Finding the share of Pd replaced by Rh that gives Pd (fcc) a desired density of states near the Fermi level

We want to find the share of Pd replaced by Rh at which Pd (fcc) has a density of states near the Fermi level of 1.661 states/eV per atom, to within 0.003 states/eV per atom, using PBEsol calculations in Quantum ESPRESSO. Calculations are available only at the following settings: 25, 50, 75 and 100 %.

At 50 %, the first run gives 1.667 states/eV per atom. Since the result is too high and one point says nothing about the trend, we add a run at 75 %. It gives 1.659 states/eV per atom. With that, the target is met within the tolerance, and the search ends.